## ZrHfTi2Si4 (Pm): tuning the density through the strain along [010] under uniaxial stress

Calculations with PET-OMAD-S in UPET are used to find a strain along [010] under uniaxial stress for ZrHfTi2Si4 (Pm). At that setting, the density should equal 6.287 g/cm³ within 0.006 g/cm³. Only the settings -1.5, 0, +1.5 and +3 % can be computed. Values between them are not available.

The first setting is +3 %. It gives 6.172 g/cm³.
The current value is too low. We recall that stretching a crystal usually lowers its density. This points to +1.5 % as the next setting, and the calculation gives 6.213 g/cm³.
Drawing a straight line through the last two points, we expect the target near -1.2 %. The run at -1.5 %, the nearest setting, gives 6.288 g/cm³.
That value falls within the tolerance, and the search stops here.